The search seeks, among 15 crystals of space group P-43m, one with an elastic constant C12 of 250.88 GPa to within 4.00 GPa, calculating each candidate in turn with GFN1-xTB in tblite 0.8.0. The table lists the volume per atom of each candidate as obtained in earlier calculations.

\begin{tabular}{lr}
\hline
candidate & volume per atom (Å³) \\
\hline
NaAg3I4 & 36.927 \\
SiC7 & 6.961 \\
Al3GaP4 & 21.663 \\
Si3Ge4Sn & 24.075 \\
Al4As3P & 21.546 \\
Ge5C3 & 15.310 \\
Ge5Sn3 & 27.104 \\
SiGe7 & 24.030 \\
B4P3N & 10.338 \\
Ti4GeC3 & 15.015 \\
Si3Ge5 & 23.416 \\
Ga3BAs4 & 21.000 \\
Si3SnC4 & 11.698 \\
B4SbP3 & 13.063 \\
Ge3C5 & 10.357 \\
\hline
\end{tabular}

In earlier results for crystals of space group P-43m, those with a larger volume per atom mostly showed a lower elastic constant C12. Candidates are chosen with this in mind. Ge3C5 is taken first and gives 138.76 GPa. Since the value is too low, SiC7 follows, with its smaller volume per atom of 6.961 Å³. The result is 251.31 GPa. The search ends here, as this crystal fulfils the requirement.